Tuning the transverse strain of Si3N4 (P6_3/m) through the strain along [0001] under uniaxial stress

For Si3N4 (P6_3/m), the strain along [0001] under uniaxial stress is varied until the transverse strain reaches 0.35 % within 0.04 %. Each run is an r2SCAN calculation in the unnamed plane-wave code. Results are available for -2, -1, +1 and +2 %, and nowhere in between.

Starting at +2 % gives a value of -0.36 %. So far the result is too low, and a crystal that is stretched in one direction usually shrinks across it. This points to +1 % as the next setting. It gives -0.18 %. By a linear estimate from the last two runs, the target lies at about -1.9 %. Running at -2 %, the nearest available setting, gives 0.35 %. Since this lies within the tolerance of the target, no further runs are needed.